**Cd3Hg3SeS5 (P3m1): search over biaxial strain in the (0001) plane for a target density**

Target for Cd3Hg3SeS5 (P3m1): a density of 6.67 g/cm³, within 0.01 g/cm³. I change the biaxial strain in the (0001) plane and calculate each setting with Stillinger-Weber in LAMMPS. I can only run the calculations at -3, -2, -1 and 0 %.

Run 1 at 0 %: 6.41 g/cm³. The current value is too low, and stretching a crystal usually lowers its density. That points me to −2 %, which came out at 6.58 g/cm³. A straight line through the last two runs reaches the target at about −3.1 %. The nearest setting available is −3 %, which gives 6.67 g/cm³. That matches 6.67 g/cm³ within tolerance. Done.